Tuning the uniaxial stress of SiO2 (Ima2) by strain along [100] under uniaxial stress

Runs with PET-OMAD-S in UPET are used to find the strain along [100] under uniaxial stress at which SiO2 (Ima2) reaches a uniaxial stress of 0.13 GPa. A deviation of up to 0.02 GPa is accepted. Runs are possible only at -1, -0.5, +0.5 and +1 %.

The search begins with a run at -1 %, which gives -0.08 GPa. The value so far is too low. We know that more stretching needs more tensile stress. This points to -0.5 % as the next setting. It gives -0.02 GPa. That step helped, but not enough. We go on to +0.5 %. There the value is 0.13 GPa. This is close enough to the target of 0.13 GPa. The search is complete.